The question here is which of 8 crystals of space group I-4 that contain arsenic has a band gap of 1.158 eV, within 0.040 eV. The band gap was calculated with HSE06 in VASP 6.6.1, for one candidate at a time.

From earlier calculations, the formation energy of each candidate is known. We list these values here.

```json
[
  {"candidate": "GaInCdSiAs4", "formation energy (eV/atom)": -0.31},
  {"candidate": "Be2SiSnAs4", "formation energy (eV/atom)": -0.28},
  {"candidate": "BeCdGe2As4", "formation energy (eV/atom)": -0.17},
  {"candidate": "MgHgSn2As4", "formation energy (eV/atom)": -0.24},
  {"candidate": "ZnCdSi2As4", "formation energy (eV/atom)": -0.24},
  {"candidate": "Be2SiGeAs4", "formation energy (eV/atom)": -0.29},
  {"candidate": "ZnAgAsO4", "formation energy (eV/atom)": -1.19},
  {"candidate": "MgHgGe2As4", "formation energy (eV/atom)": -0.20}
]
```

Earlier results for crystals of space group I-4 that contain arsenic show that those with a higher formation energy mostly have a smaller band gap. We use this to guide the choice of candidates.

The search begins with MgHgGe2As4. Its band gap is 0.669 eV.

Since the result is too low, we moved to a lower formation energy and calculated GaInCdSiAs4 (-0.31 eV/atom), obtaining 1.140 eV.

This crystal is the one we were looking for, and the search ends here.